Our task is to find, among 8 crystals that contain tellurium, a crystal whose volume per atom equals 25.10 Å³ within 0.20 Å³. Calculations with PET-OMAD-S in UPET are carried out for one candidate at a time. The known values of the mean atomic mass for the candidates are given in the following table.

| candidate | mean atomic mass (u) |
|---|---|
| AlInCu2Te4 (I-4) | 97 |
| GaInTeSe (Ima2) | 98 |
| Al3GaTe2S4 (Cm) | 53 |
| Zn2TeSe (P-4m2) | 84 |
| BiSb3Te4Se2 (Cm) | 124 |
| HfTe2 (CdI2 type) | 145 |
| Sn3TeSe2 (P-3m1) | 107 |
| Te2Se7 (P1) | 90 |

The choice is guided by a tendency seen in earlier results for crystals that contain tellurium: a higher mean atomic mass mostly goes with a larger volume per atom. We begin with Te2Se7, for which the calculation gives 25.54 Å³. This is too high, so a crystal with a lower mean atomic mass is taken next: Zn2TeSe, with a mean atomic mass of 84 u. It gives 25.13 Å³. The result matches the target of 25.10 Å³ within the tolerance, so this is the crystal we were looking for.